To find the biaxial strain in the (001) plane at which SiGe5N8 (Pm) has a minimum direct gap of 3.952 eV (within 0.010 eV), I ran HSE06@PBE calculations in GPAW. All geometries come from an earlier relaxation with r2SCAN. We can run the calculations at -0.8, 0, +0.8 and +1.6 % and at no other setting.

At 0 %, the first calculation gives 4.041 eV. The value is above the target. With a single point the direction is unknown, so I tried -0.8 % next, which gives 4.121 eV. The straight line through the two most recent points crosses the target at about +0.89 %. Running at +0.8 %, the nearest option, gives 3.949 eV. The value is acceptably close to 3.952 eV, so no further runs are needed.

Below is each run in turn, in the same order as in the text above.

```
strain (%),minimum direct gap (eV)
0,4.041
-0.8,4.121
0.8,3.949
```